We determine the share of Ga replaced by Al for which the entropy at 298 K of GaP (zinc blende) comes to 21.10 J/(K·mol of atoms), within 0.20 J/(K·mol of atoms), by a sequence of calculations with PBEsol in VASP 6.6.1. At settings other than 0, 25, 50, 75 and 100 %, no runs could be done.

At 0 %, the first calculation yields 26.20 J/(K·mol of atoms).

The value from the first run is too high, and that run used the extreme setting. Accordingly, the search continues on the one remaining side with 25 %, which gives 25.01 J/(K·mol of atoms).

The direction was correct, the step too small. Continuing to 75 % gives 22.52 J/(K·mol of atoms).

The last step went in the right direction but not far enough. The next run is at 100 %, further along, and gives 21.23 J/(K·mol of atoms).

With this value the tolerance is met, and the search is complete.